Exercise: which of 12 crystals that contain sodium has a band gap of 2.36 eV, within 0.20 eV? The band gap is calculated with PBEsol in Elk 10.4.9, one candidate at a time. The crystal structures were relaxed beforehand with PBE. For every candidate we already know the mean atomic mass. The table gives it.

```
candidate     structure  mean atomic mass (u)
NaBeAs     half-Heusler                 35.64
Na2InSn        P6_3/mmc                 69.88
Na2CaOF2         P4/mmm                 23.34
Na2HgO2          I4/mmm                 55.71
NaIn               C2/m                 68.91
NaNbO3              R3m                 32.78
NaYF4              R-3m                 31.31
NaTlO2             R-3m                 64.84
Na2MgSn        P6_3/mmc                 47.25
NaBeAs         P6_3/mmc                 35.64
NaIn               R-3m                 68.91
NaF           rock salt                 20.99
```

Among crystals that contain sodium, a higher mean atomic mass mostly goes with a smaller band gap. This is known from earlier results, and it guides our choice.

Start with NaBeAs (half-Heusler). Its band gap is 1.57 eV. The result lies below the target. So we turn to NaNbO3, which has a lower mean atomic mass of 32.78 u. Its value is 2.41 eV. This crystal meets the target of 2.36 eV. We stop after two runs.